Goal: a surface energy of 0.536 J/m² for CaF2 (Pnma), within 0.002 J/m², by tuning the thickness of a film with (001) faces. Calculations: PBEsol in Quantum ESPRESSO. The settings open to me are 3.5, 7, 10.4 and 13.9 Å, and nothing else.

Starting at 10.4 Å, I get 0.530 J/m². Too low. With a single point I cannot tell the direction, so I tried 7 Å as well and got 0.486 J/m².

The last step went the wrong way, so I went to 13.9 Å, on the other side. It gives 0.536 J/m². That matches 0.536 J/m² within tolerance. Done.

All runs from this entry, in the order I carried them out, are in the table below.

```
thickness (Å)  surface energy (J/m²)
10.4                           0.530
7                              0.486
13.9                           0.536
```